The aim was a lattice parameter a of 3.737 Å for AlBiO3 (cubic perovskite), within 0.003 Å, by adjusting the pressure. All runs were r2SCAN+SOC calculations in the unnamed plane-wave code. Bear in mind that the only settings available for runs are 0, 2.5, 5 and 10 GPa.

I started at 0 GPa, which gave 3.761 Å. Because pressure usually shortens the lattice parameters, a value that is too high tells you which side of the range to search. I therefore went to 2.5 GPa and got 3.746 Å. A straight line through the last two runs reaches the target at about 4.0 GPa. The nearest available setting is 5 GPa, which gave 3.732 Å. So the search ends without a match. The target, 3.737 Å, falls between the results for the neighbouring settings 2.5 GPa and 5 GPa, and neither is within the tolerance. The closest result is 3.732 Å, for 5 GPa. On a straight line between the two, the target would be met at about 4.1 GPa.